Which strain along [100] under uniaxial stress brings the mean nearest-neighbour distance of NaMgBO3 (C2/c) to 1.684 Å? We accept results within 0.001 Å. Each run is done with SIESTA at the PBEsol level. Runs can be done at -1, -0.5, 0, +0.5 and +1 % and nowhere else. Any answer has to come from one of these settings.

We start at 0 %. The result is 1.690 Å. So far the result is too high. From physics, stretching a crystal usually moves its atoms apart. The next setting is chosen on the side this points to. -0.5 % gives 1.687 Å.

A straight line through the last two points hits the target near -1.00 %. Running at -1 %, the closest setting, gives 1.683 Å. This matches 1.684 Å within the tolerance. No further runs are needed.

The runs above are summed up in the next table. Rows follow the order of the runs.

| strain (%) | mean nearest-neighbour distance (Å) |
|---|---|
| 0 | 1.690 |
| -0.5 | 1.687 |
| -1 | 1.683 |